Finding the pressure at which TaNbO4 (Cmmm) reaches a target volume per atom

The question is at which pressure the volume per atom of TaNbO4 (Cmmm) reaches 11.876 Å³, within 0.020 Å³. This can be answered with calculations using SevenNet-l3i5 in SevenNet 0.13.0. Runs can be set up at 0, 3, 6 and 9 GPa, but not at any setting other than these.

I started at 0 GPa, which gives 12.184 Å³. The value so far is too high. Since pressure lowers the volume per atom, the next setting to try is 3 GPa, which gives 12.022 Å³. The linear estimate from the last two runs is about 5.7 GPa. The nearest setting I can use is 6 GPa, and it gives 11.874 Å³. That is within tolerance of the target, so the search stops here.